For Ba2ZrTiO6 (P4/mmm), we look for the strain along [001] under uniaxial stress at which the density comes to 6.169 g/cm³ within 0.005 g/cm³. All runs use PET-OMAD-S and are done in UPET 0.3.1. Runs can be done at -1, 0, +1 and +2 %, but not at any setting in between or beyond.

We start at +1 % and get 6.203 g/cm³. The value we have is too high, and we know that stretching a crystal usually lowers its density. That points us to +2 %. This run gives 6.169 g/cm³. With 6.169 g/cm³ at +2 %, the target of 6.169 g/cm³ is met after two runs.